A volume per atom of 25.01 Å³, within 0.20 Å³, is the target of this search among 11 crystals that contain chlorine. For each candidate, the volume per atom is obtained from a separate PBEsol calculation in the unnamed plane-wave code. The following table gives the known mean atomic mass of every candidate.

```json
[
  {"candidate": "CsTlSnCl6", "structure": "F-43m", "mean atomic mass (u)": 74},
  {"candidate": "CsCrCl3", "structure": "C2/m", "mean atomic mass (u)": 58},
  {"candidate": "K2Na4MnCl8", "structure": "I4/mmm", "mean atomic mass (u)": 34},
  {"candidate": "LiBiPCl", "structure": "Pmn2_1", "mean atomic mass (u)": 71},
  {"candidate": "NaAgCl2", "structure": "P4/mmm", "mean atomic mass (u)": 50},
  {"candidate": "KNa2Cl3", "structure": "Immm", "mean atomic mass (u)": 32},
  {"candidate": "La2I2NCl", "structure": "P-4m2", "mean atomic mass (u)": 97},
  {"candidate": "KMnAgCl6", "structure": "P312", "mean atomic mass (u)": 46},
  {"candidate": "Cd3Br3ClF2", "structure": "Fmm2", "mean atomic mass (u)": 72},
  {"candidate": "Cs4GeSnI7Cl5", "structure": "P1", "mean atomic mass (u)": 99},
  {"candidate": "Ba4Cl5F3", "structure": "Pm", "mean atomic mass (u)": 65}
]
```

Candidates are selected using a trend found in earlier results for crystals that contain chlorine: those with a higher mean atomic mass mostly have a larger volume per atom.

The first candidate is La2I2NCl, for which a volume per atom of 28.21 Å³ is obtained. A lower mean atomic mass is sought in the next candidate because the last result lies above the target. This leads to CsTlSnCl6, with 74 u, which gives 28.72 Å³. Contrary to expectation, CsTlSnCl6 gives a value further from the target. This indicates that the mean atomic mass is not all that counts, and further candidates are considered. A lower mean atomic mass is sought in the next candidate because the last result lies above the target. This leads to CsCrCl3, with 58 u, which gives 27.09 Å³. From the last two results, a linear estimate points to a mean atomic mass of roughly 38 u. Among those left, K2Na4MnCl8 is closest with 34 u. It returns 26.27 Å³. The last result exceeds the target. A candidate with a lower mean atomic mass is therefore calculated: KNa2Cl3 (32 u), which yields 24.91 Å³. The search ends here, since this crystal reaches the target of 25.01 Å³ within the tolerance after five runs.